I want the pressure at which GeSb2Se4 (I-4m2) has a density of 6.559 g/cm³, to within 0.030 g/cm³. To find it, I run LDA calculations in Quantum ESPRESSO. I can only carry out calculations at 0, 2, 4 and 6 GPa and at no other setting.

The first run, at 4 GPa, gives 6.401 g/cm³.

The result is too low. I know that pressure raises the density, so the next setting is 6 GPa. It gives 6.559 g/cm³. Answer: 6 GPa. The value there, 6.559 g/cm³, meets the target after two runs.